# Formation energy across crystals of three elements and choice of a crystal with the wanted value

Using SIESTA with PBE, the formation energy was computed candidate by candidate to find which of 12 crystals of three elements comes to -0.37 eV/atom within 0.08 eV/atom. Below, the candidates are listed together with their mean atomic mass, which is known beforehand.

```
candidate	mean atomic mass (u)
GaAlN2 (P-4m2)	31.2
Al3In5O12 (P1)	42.4
TiGeSe4 (Cmmm)	72.7
Y2Sc3N5 (I4/mmm)	38.3
LiNi6P4 (P-6m2)	43.9
NiAsSe (P2_13)	70.9
MnFeNi6 (P4/mmm)	57.9
InAu2Sn (F-43m)	156.9
CdNiSe2 (R3m)	82.3
Mg5Zn5Ag2 (Pm)	55.3
In2SbAs (I2_12_12_1)	106.6
ZnGeN2 (P2_1/c)	41.5
```

Earlier results for crystals of three elements show that those with a higher mean atomic mass mostly have a higher formation energy. This trend guided the choice of candidates.

First in line is Mg5Zn5Ag2, yielding 0.02 eV/atom. Too high. A crystal with a lower mean atomic mass is chosen, Y2Sc3N5 (38.3 u), and gives -2.05 eV/atom. Since the value is below the target, the next choice is LiNi6P4, whose mean atomic mass is higher at 43.9 u. The result is -0.54 eV/atom. At the end of the search, no candidate matched. The results so far, combined with the rule that guided the selection, narrow the expected mean atomic mass to values between 43.9 u and 55.3 u. No candidate left untried falls within these bounds. The closest result, -0.54 eV/atom, was obtained for LiNi6P4 over three runs in total.